### Screening of crystals that contain oxygen for a given cohesive energy

The aim was to find which of 11 crystals that contain oxygen has a cohesive energy of 3.106 eV/atom, within 0.090 eV/atom. Candidates were calculated one after another using Hartree-Fock in VASP 6.6.1. The crystal structures had been relaxed beforehand with a different method, r2SCAN.

The table below gives the known mean atomic mass for each candidate.

```
candidate,structure,mean atomic mass (u)
AgSiBO4,I-4,30.1
MgAs2O6,C2/m,30.0
MgP2O6,C2/m,20.2
K2BiSbO4,C2,59.1
MgSb2O6,C2/m,40.4
SrCa2O3,Immm,36.0
BaBiAsO6,P312,57.5
ZnSiO3,R3c,28.3
Sr2SiGeO6,Fm-3m,37.2
LiAlO2,R-3m,16.5
ZnCdO2,P-4m2,52.4
```

For crystals that contain oxygen, earlier results indicate that the cohesive energy is mostly lower where the mean atomic mass is higher. The choice of candidates follows this trend. The first calculation, for ZnCdO2, gave 1.835 eV/atom. Since the value was below the target, we chose a crystal with a lower mean atomic mass. The choice was MgAs2O6, at 30.0 u, which gave 2.103 eV/atom. To raise the result, the next candidate needed a lower mean atomic mass. LiAlO2, with 16.5 u, gave 3.993 eV/atom. A straight line through the last two results puts the target at a mean atomic mass of about 22.8 u. Of the remaining candidates, MgP2O6 comes nearest, at 20.2 u, and it gave 3.076 eV/atom. It is therefore the crystal that was looked for. The search required four runs.